The question is at which biaxial strain in the (001) plane the volume per atom of Cu4Au3 (Imm2) reaches 13.87 Å³, within 0.02 Å³. I answer it with PBEsol calculations in Quantum ESPRESSO. My calculations are restricted to the settings -2, -1, 0, +1 and +2 %, so I cannot evaluate any value in between.

The first run, at 0 %, gives 13.84 Å³.
The last run left the value too low. Given that stretching a crystal usually gives it more volume, the next setting should be +1 %. With it I get 13.92 Å³.
Result of the search: no setting qualifies. The target of 13.87 Å³ sits between the values from 0 % and +1 %, two neighbouring settings, and both miss the tolerance. The best I have is 0 %, at 13.84 Å³. A straight line through both results crosses 13.87 Å³ at about +0.4 %.